Using UPET 0.3.1 with PET-MAD-S 1.6, we screen 9 crystals of two elements one by one for a bulk modulus of 103.35 GPa within 7.00 GPa. Previously calculated mean nearest-neighbour distances of the candidates are given below.

| candidate | structure | mean nearest-neighbour distance (Å) |
|---|---|---|
| Na2Au3 | Immm | 2.830 |
| ZrZn3 | Cu3Au type | 2.851 |
| Si9C | R3m | 2.213 |
| TaW | CsCl type | 2.798 |
| Lu2Mg | R32 | 3.314 |
| Ta2C | P-31m | 2.173 |
| Na5Li | P-3m1 | 3.499 |
| VMo3 | Immm | 2.691 |
| LiI | rock salt | 2.994 |

For crystals of two elements, earlier results link a larger mean nearest-neighbour distance mostly to a lower bulk modulus. This guides the selection.

First, Ta2C is calculated: 262.13 GPa. To lower the result, the next candidate has a larger mean nearest-neighbour distance: LiI at 2.994 Å, yielding 21.06 GPa. A straight line through the last two results puts the target at a mean nearest-neighbour distance of about 2.714 Å. Of the remaining candidates, VMo3 (2.691 Å) comes nearest and gives 186.04 GPa. Linear estimation suggests a mean nearest-neighbour distance of about 2.843 Å. Among those left, ZrZn3 (2.851 Å) is closest, with a result of 103.45 GPa. This crystal meets the target of 103.35 GPa, ending the search after four runs.